## Adjusting biaxial strain in the (001) plane to set the density of MgS (rock salt)

Target: density of MgS (rock salt) equal to 2.695 g/cm³, tolerance 0.006 g/cm³. Variable: biaxial strain in the (001) plane. Method: PBEsol. Program: VASP. Runs are available only at the following settings: -1, 0, +1 and +2 %.

At -1 %, the calculated value is 2.736 g/cm³. The current result is too high. It is known that stretching a crystal usually lowers its density. Accordingly, +1 % is chosen next. Result: 2.657 g/cm³. Assuming a linear dependence between the last two runs gives 0.0 %. The closest setting available, 0 %, yields 2.696 g/cm³. This is within the tolerance, and the search ends.